Search among 12 films with (110) faces for an ionisation energy of 5.900 eV (tolerance 0.100 eV). Each candidate run separately, SCAN in VASP. Input structures: relaxed with r2SCAN. From earlier calculations, band gap is already available for each candidate:

| candidate | crystal structure | film | band gap (eV) |
|---|---|---|---|
| GaAs(110) | zinc blende | 16.0 Å | 1.09 |
| ZnSnAs2(110) | I-42d | 6.2 Å | 0.20 |
| GeO2(110) | I-42d | 9.0 Å | 2.80 |
| ZrCoBi(110) | half-Heusler | 4.4 Å | 0.32 |
| CdGeAs2(110) | I-42d | 8.6 Å | 0.74 |
| AlP(110) | zinc blende | 5.8 Å | 0.68 |
| HgSe(110) | zinc blende | 4.3 Å | 1.25 |
| CsCl(110) | CsCl type | 14.1 Å | 5.14 |
| SiO2(110) | C222_1 | 13.2 Å | 2.28 |
| InAgSe2(110) | I-42d | 8.6 Å | 1.38 |
| SrS(110) | rock salt | 8.5 Å | 2.71 |
| NbN(110) | I4_1md | 7.1 Å | 0.19 |

The choice of candidates relies on earlier results for films with (110) faces, in which a larger band gap has mostly come with a higher ionisation energy.

Run 1, AlP(110): ionisation energy 5.775 eV.

This is too low, so the next candidate has a larger band gap: CdGeAs2(110), with 0.74 eV. It gives 5.179 eV.

Away from the target with CdGeAs2(110), contrary to what band gap suggested. Continuing the search. To bring the result up, InAgSe2(110) is calculated next, with a larger band gap of 1.38 eV. It gives 5.877 eV.

This is the crystal sought. Search closed.